# Progress on finding the biaxial strain in the plane normal to [111] that gives KI (rock salt) the wanted shortest interatomic distance

Our aim was to locate the biaxial strain in the plane normal to [111] at which KI (rock salt) has a shortest interatomic distance of 3.520 Å, allowing a deviation of 0.001 Å, and we did this through a series of PBEsol calculations in the unnamed code. The set of settings we were able to run comprises -2.5, -2.08, -1.67, -1.25, -0.42, 0, +0.42, +1.25, +1.67, +2.08 and +2.5 % and nothing else.

The search opened with a run at 0 %, which gave 3.503 Å. Since stretching a crystal usually moves its atoms apart, and the value found so far was too low, the search shifted to +0.42 %, where the result was 3.507 Å. Following a straight line through the previous two results, we expected to meet the target at about +1.78 %. The closest available setting, +1.67 %, gave 3.520 Å. Since this is within the tolerance, the search was complete.

To close this part of the report, the table below sets out each run in the order in which it was made.

```
strain (%)  shortest distance (Å)
0                           3.503
0.42                        3.507
1.67                        3.520
```